Using GPAW with PBEsol, we look for the biaxial strain in the (001) plane at which the volume per atom of In2AsP (P-4m2) comes to 26.3 Å³, to within 0.1 Å³. At settings other than -1.2, 0, +1.2 and +2.4 %, no runs can be done.

With +1.2 % as the starting point, the value is 26.9 Å³. So far the result is too high. Because stretching a crystal usually gives it more volume, the search turns to -1.2 %. The run there gives 26.3 Å³. The target of 26.3 Å³ is met within the tolerance, and the search is complete after two runs.